Among 13 crystals that contain lead, we look for one with a Young's modulus of 124 GPa, within 6 GPa. We calculate candidates one by one with MACE-MPA-0 in MACE. The next table collects the volume per atom for each candidate, as found in earlier calculations.

| candidate | structure | volume per atom (Å³) |
|---|---|---|
| Pb6Te5Se | P-3m1 | 34.50 |
| Y4Al2Si4SnPb | P-1 | 21.67 |
| Ge4SnPb3 | P-43m | 31.27 |
| Ti3Pb2O8 | C2/m | 14.12 |
| Ge3Sn7Pb2 | P3m1 | 33.64 |
| Ge2SnPbSe4 | P4/mmm | 26.01 |
| Si16Ge2SnPb | Pm | 22.26 |
| CdSi2PbO7 | C2 | 13.10 |
| SrSn2PbO6 | Amm2 | 13.92 |
| Pb6SeS5 | C2/m | 27.76 |
| MgPbSe2 | R-3m | 25.47 |
| Ca2SnPbO6 | C2/m | 13.78 |
| ZrTiPb2O6 | P4/mmm | 13.70 |

Earlier results for crystals that contain lead show that those with a larger volume per atom mostly have a lower Young's modulus. We use this to guide the choice.

We begin the search with Ge3Sn7Pb2 and obtain 28 GPa. We need a higher value, so we choose Y4Al2Si4SnPb, with a smaller volume per atom of 21.67 Å³. Its result is 97 GPa. Too low. A smaller volume per atom should help, so we try Ti3Pb2O8 (14.12 Å³) and get 98 GPa. The result falls short, so we pick CdSi2PbO7, whose volume per atom is smaller at 13.10 Å³. We obtain 128 GPa. With this crystal the search is complete after four runs, since it is the one we are looking for.